### Looking for the right elastic constant C44 among crystals that contain carbon

Goal: find, among 15 crystals that contain carbon, a crystal with an elastic constant C44 of 129.44 GPa, within 4.00 GPa. We run SevenNet-l3i5 in SevenNet on one candidate at a time.

Let's start from what we have: the formation energy of every candidate, known from earlier calculations.

| candidate | formation energy (eV/atom) |
|---|---|
| Nb5C2N3 (R-3m) | −0.7839 |
| SiC (wurtzite) | −0.2666 |
| HfMoCN (R3m) | −0.7587 |
| TaC (zinc blende) | −0.1257 |
| TaNbVC3 (I4mm) | −0.5137 |
| Ti4PC (I-4m2) | −0.6130 |
| ZrHfCN (P4/mmm) | −1.4159 |
| Zr5AlSiC3 (R3m) | −0.7827 |
| SrMg2CO (P3m1) | −0.7428 |
| HfNbCN (P3m1) | −1.1054 |
| In2CO (R3m) | −0.1794 |
| Ti2NbP2C (P3m1) | −0.9896 |
| Hf3Ta3Al6C10 (P-3m1) | −0.5126 |
| TiRuCN (P4/mmm) | −0.1820 |
| Nb3VCN3 (P3m1) | −0.7894 |

In crystals that contain carbon, the trend from earlier results is that the elastic constant C44 is mostly lower where the formation energy is higher. We'll let that guide the choice. The first candidate is Ti4PC, which gives 26.89 GPa. This is too low. A crystal with a lower formation energy is next. This is ZrHfCN, with a formation energy of −1.4159 eV/atom. It gives 129.64 GPa. This one meets the target of 129.44 GPa within the tolerance, which makes it the crystal we were after.